**Which of the crystals with the rock-salt structure has the wanted maximum zone-centre phonon frequency without LO shift**

The target is a maximum zone-centre phonon frequency without LO shift of 366.54 cm⁻¹, within 20.00 cm⁻¹. There are 12 crystals with the rock-salt structure to choose from. Each is calculated in turn with rev-vdW-DF2 in VASP 6.6.1.

The table below shows the mean nearest-neighbour distance for each candidate. The values come from earlier calculations.

| candidate | mean nearest-neighbour distance (Å) |
|---|---|
| ZrC | 2.348 |
| TaSi | 2.567 |
| CdTe | 3.041 |
| HfN | 2.258 |
| ZrN | 2.290 |
| TaC | 2.233 |
| PbS | 2.982 |
| PbSe | 3.085 |
| WC | 2.186 |
| BaTe | 3.498 |
| TaB | 2.293 |
| NbN | 2.202 |

Among crystals with the rock-salt structure, a larger mean nearest-neighbour distance mostly goes with a lower maximum zone-centre phonon frequency without LO shift. This follows from earlier results and guides the search. First, ZrN is calculated. The result is 493.56 cm⁻¹. This is too high, so the next candidate has a larger mean nearest-neighbour distance: TaSi, with 2.567 Å. It gives 360.36 cm⁻¹. This matches the target of 366.54 cm⁻¹. The search stops with this crystal.